Which pressure brings the volume per atom of BiO2 (P4_2/mnm) to 15.19 Å³? We accept results within 0.04 Å³. Each run is done with Quantum ESPRESSO at the PBEsol level. Runs are only possible at 0, 2, 4 and 8 GPa.

The search begins at 0 GPa, with a result of 15.40 Å³.

The last result is too high. The relevant physics is that pressure lowers the volume per atom. 2 GPa lies on the side this suggests. Its result is 15.17 Å³.

This matches 15.19 Å³ within the tolerance. No further runs are needed.

For exactly 15.19 Å³, interpolation gives a setting of about 1.83 GPa.